The task is to find, among 10 crystals that contain cerium, one with a degree of spin polarisation near the Fermi level of 52.3 % to within 2.0 %. I run LDA in GPAW for one candidate after another. The geometries come from a prior relaxation carried out with PBEsol.

I start from the known mean atomic mass of the candidates, listed here.

```
candidate,mean atomic mass (u)
CeCoRu (Imma),100.0
CePt (Cmcm),167.6
Ce2CuO4 (I4/mmm),58.3
CeTl3F6 (Fm-3m),86.7
CeCdPd (P-62m),119.6
CeAu2Si2 (I4/mmm),118.0
CeHgPd (P-62m),149.0
Rb3CeF6 (Fm-3m),51.1
CeFeRu (Imma),99.0
CeAl2Ni (Cmcm),63.2
```

In earlier results for crystals that contain cerium, the degree of spin polarisation near the Fermi level mostly went down when the mean atomic mass went up. This guides the search.

First I calculate CeTl3F6 and get 79.5 %. Too high, so I move to a higher mean atomic mass and pick CeHgPd (149.0 u). The result is 51.8 %. The result lies within the tolerance, so this crystal is the one sought.